At which biaxial strain in the (10-10) plane does the density of SiO2 (P6_222) reach 2.46 g/cm³, within 0.01 g/cm³? Calculations with r2SCAN in VASP 6.6.1 answer this. Settings other than -2, -1, 0, +1 and +2 % are not available.

Starting at 0 % gives 2.43 g/cm³. Because stretching a crystal usually lowers its density, a value that is too low calls for a move to -1 %. That setting gives 2.46 g/cm³. This meets the target within the tolerance, and no further runs are needed.